Which of the crystals with the rock-salt structure has the desired maximum zone-centre phonon frequency without LO shift?

Calculations with PET-OMat-S in UPET are used to identify which of 13 crystals with the rock-salt structure reaches a maximum zone-centre phonon frequency without LO shift of 212.3 cm⁻¹, within 10.0 cm⁻¹. The candidates are treated one at a time.

Previous calculations have established the bulk modulus of all the candidates, which are summarised in the table below.

```
candidate	bulk modulus (GPa)
SnSb	48.43
BaTe	28.04
YP	82.37
PbBi	44.52
MnTe	47.91
KF	29.20
SrO	83.51
VN	282.99
ZrN	238.78
PbS	48.99
BaSe	35.30
BaS	41.51
ZnO	160.17
```

Earlier results for crystals with the rock-salt structure show that those with a higher bulk modulus mostly also have a higher maximum zone-centre phonon frequency without LO shift, and this guides the choice among the candidates.

Calculated first, BaS has a maximum zone-centre phonon frequency without LO shift of 135.9 cm⁻¹. Since the value is too low, the next candidate should have a higher bulk modulus. SrO, with 83.51 GPa, gives 197.2 cm⁻¹. The result falls short of the target, and the search turns to a higher bulk modulus. The choice is ZnO, at 160.17 GPa, which yields 211.4 cm⁻¹. This crystal is therefore the one sought, and the search ends here.